### The lattice parameter a of MoTeSe (single layer) as a function of share of Se replaced by S

In this example, runs with r2SCAN in VASP 6.6.1 are made at different settings of share of Se replaced by S until the lattice parameter a of MoTeSe (single layer) lies within 0.0050 Å of 3.3763 Å. Runs can be carried out at 0, 33.3, 66.7 and 100 %, and at no other setting.

We begin at 33.3 %, which yields 3.4139 Å. The target is lower than this. A second run, at 66.7 %, is needed to see in which direction to proceed, and it gives 3.3899 Å.

A straight line through the last two runs reaches the target at about 86 %. The nearest available setting is 100 %, which gives 3.3670 Å. Thus no setting qualifies. The target of 3.3763 Å is bracketed by 66.7 % and 100 %, adjacent in the list of settings, and both fall outside the tolerance. Closest: 100 %, with 3.3670 Å. Linear interpolation between the two results: about 86 %.

All runs described above are collected in the following table in the order of execution.

| share replaced (%) | a (Å) |
|---|---|
| 33.3 | 3.4139 |
| 66.7 | 3.3899 |
| 100 | 3.3670 |